## Determining the biaxial strain in the (100) plane that yields a target in-plane stress in ZrHf3O8 (Pmm2)

The question considered here is which biaxial strain in the (100) plane brings the in-plane stress of ZrHf3O8 (Pmm2) to 4.1 GPa, to within 0.4 GPa. It is answered by calculations in VASP with PBE. Runs were possible at -2.4, -1.2, +1.2 and +2.4 % only, and the discussion below is confined to these settings.

As a starting point, the calculation at +1.2 % gives 2.8 GPa. At +2.4 %, the calculation gives 5.0 GPa. This setting was selected because the preceding value was too low and because more stretching needs more tensile stress. The results for the adjacent settings +1.2 % and +2.4 % bracket the target of 4.1 GPa, and no setting lies between them. Since neither result is within the tolerance, the search concludes without success. The best available setting is +2.4 %, which gives 5.0 GPa, while linear interpolation places the target at about +1.9 %.